# Search among crystals that contain silver for a target c-axis phonon-limited resistivity at 300 K

Candidates: 11 crystals that contain silver. Wanted: a c-axis phonon-limited resistivity at 300 K of 16.36 μΩ cm, allowing 1.00 μΩ cm. Each is calculated in turn with PBEsol in the unnamed plane-wave code. Table of Drude plasma energies for the candidates, taken from earlier calculations:

```
candidate  structure  Drude plasma energy (eV)
TiAgIr2       P4/mmm                      4.31
Ag2AuSn        P-6m2                      8.25
SrCuAgGe2      I-4m2                      5.69
CuAg         WC type                      8.56
TaAlCuAg        P4mm                      4.82
NiAgIr2       P4/mmm                      6.75
ZrAg          P4/nmm                      4.59
CuAgGe2        P-3m1                      7.58
InAg2           R-3m                      8.60
Y3Zn2Ag       P4/mmm                      3.18
In2CuAg        P-3m1                      8.38
```

For crystals that contain silver, a higher Drude plasma energy has mostly gone with a lower c-axis phonon-limited resistivity at 300 K in earlier results. This guides the choice here. First candidate: TiAgIr2, c-axis phonon-limited resistivity at 300 K 35.06 μΩ cm. Result above target. Next candidate SrCuAgGe2, whose Drude plasma energy of 5.69 eV is higher. It gives 7.95 μΩ cm. From a linear estimate the target should lie at a Drude plasma energy of about 5.26 eV. The nearest candidate still untried is TaAlCuAg, at 4.82 eV, which gives 14.67 μΩ cm. The last two results, joined by a straight line, meet the target at a Drude plasma energy of about 4.60 eV. Of the remaining crystals, ZrAg (4.59 eV) is closest. It gives 15.89 μΩ cm. This crystal meets the target of 16.36 μΩ cm. Search ended after four runs.